Locating the share of Al replaced by Ge at which Al2O3 (C2/m) reaches a target lattice parameter a

Al2O3 (C2/m): the share of Al replaced by Ge is sought at which the lattice parameter a equals 12.42 Å within 0.02 Å. Runs use MACE-MPA-0 in MACE 0.3.16. The available settings are limited to 0, 8.33, 12.5 and 25 %.

The first run, at 8.33 %, gives 11.99 Å. This is below the target. To find which way to go, a second run follows at 0 %. It gives 11.94 Å. The last change took the value away from the target. At 12.5 %, on the other side, the result is 12.01 Å. The value moved toward the target without reaching it, so the next run goes further, to 25 %. It gives 12.43 Å. This is within tolerance. The search ends. By interpolation, the value 12.42 Å is reached at about 24.70 %.